### Debye temperature screening of crystals of space group I4/mmm that contain tungsten

Goal: pick, from 14 crystals of space group I4/mmm that contain tungsten, a crystal with a Debye temperature of 271.39 K within 10.00 K. The Debye temperature comes from PBEsol runs in the unnamed code, one candidate at a time. For each candidate, the volume per atom is known from earlier calculations and appears in the following table.

| candidate | volume per atom (Å³) |
|---|---|
| Ta8W | 17.42 |
| WMo8 | 15.37 |
| Hf2WC3 | 11.43 |
| TiW2 | 15.60 |
| WSi2 | 13.36 |
| W3Si4 | 13.67 |
| W3Ge4 | 14.96 |
| Ni8W | 10.86 |
| Nb2W2C3 | 11.77 |
| Nb5W2 | 16.87 |
| Ti2TaW5 | 15.77 |
| V4W3 | 14.08 |
| Ru8W | 13.64 |
| WGe2 | 14.91 |

Earlier results for crystals of space group I4/mmm that contain tungsten show that a larger volume per atom mostly goes with a lower Debye temperature. This guides the choice of the next candidate.

The search begins with TiW2. Its Debye temperature comes out at 281.59 K.

Above target. Next comes Ti2TaW5, with a larger volume per atom (15.77 Å³), and the result is 283.90 K.

The value for Ti2TaW5 goes the wrong way despite its volume per atom. The rule of thumb has limits, and the search carries on. To bring the value down, we pick a crystal with a larger volume per atom, Nb5W2 at 16.87 Å³. It gives 294.49 K.

Nb5W2 breaks the rule of thumb and moves the value away from the target. Other factors besides volume per atom clearly matter, so the search proceeds. To bring the value down, we pick a crystal with a larger volume per atom, Ta8W at 17.42 Å³. It gives 275.72 K.

This crystal satisfies the target of 271.39 K within the tolerance, and the search closes after four runs.